We have 13 crystals of space group P-42m and want one whose density is 5.52 g/cm³, plus or minus 0.10 g/cm³. One candidate at a time, we calculate it with SevenNet-l3i5 in SevenNet.

Here's the mean atomic mass of each candidate, known before we start.

| candidate | mean atomic mass (u) |
|---|---|
| ScGa2InN4 | 44 |
| TaCuAg2Te4 | 121 |
| ZrHf3S8 | 74 |
| Zr2HfTiO8 | 45 |
| ScAlGa2N4 | 33 |
| CdPtPb | 172 |
| Al2GaAsN4 | 32 |
| AlGa2AsN4 | 37 |
| ZrHf2TiO8 | 52 |
| Al2GaInN4 | 37 |
| Li2AuAsSe4 | 75 |
| Li2AuAsTe4 | 100 |
| HfNb3O8 | 49 |

Among crystals of space group P-42m, a higher mean atomic mass has mostly gone with a higher density in earlier results, so we can use the mean atomic mass as a guide.

The first candidate is HfNb3O8, which gives 7.28 g/cm³. The value is above the target, so we move to ScAlGa2N4, with its lower mean atomic mass of 33 u. It gives 4.55 g/cm³. Since that's too low, we look for a higher mean atomic mass. For Zr2HfTiO8 the mean atomic mass is 45 u, and the result is 6.66 g/cm³. The result is above the target, so we pick a crystal with a lower mean atomic mass, namely Al2GaInN4 at 37 u, and get 5.05 g/cm³. The value is below the target, so we move to ScGa2InN4, with its higher mean atomic mass of 44 u. It gives 5.48 g/cm³. So this crystal is the match, and the search ends after five runs.